Locating a crystal with a set elastic constant C33 among crystals that contain titanium

Calculations with MACE-MPA-0 in MACE are made for one candidate at a time to find which of 11 crystals that contain titanium has an elastic constant C33 of 181 GPa to within 20 GPa.

The volume per atom of each candidate is known from earlier calculations and is listed below.

\begin{tabular}{lr}
\hline
candidate & volume per atom (Å³) \\
\hline
Ca3TiO5 (I4/mcm) & 13.654 \\
LuTiSeO6 (P312) & 12.007 \\
TiNbWC3 (P3m1) & 10.613 \\
TiNbPC (P4/mmm) & 12.822 \\
Ti2SnPb3O9 (P4mm) & 14.641 \\
Mg2ZrTiO6 (P4/mmm) & 12.723 \\
Ti2CoNiO6 (R3) & 10.555 \\
KTi2PC (P4mm) & 21.505 \\
HfTiCN (R-3m) & 11.095 \\
TiNb2 (CdI2 type) & 17.945 \\
ZrTiMoN3 (P3m1) & 10.785 \\
\hline
\end{tabular}

For crystals that contain titanium, earlier results link a larger volume per atom to a mostly lower elastic constant C33. The next candidate is chosen on that basis.

The first candidate is Ti2SnPb3O9. Its elastic constant C33 comes out as 54 GPa. Below target. The next candidate, LuTiSeO6, has a smaller volume per atom of 12.007 Å³ and returns 190 GPa. That matches the target of 181 GPa, so this crystal is the one sought. The search is complete after two runs.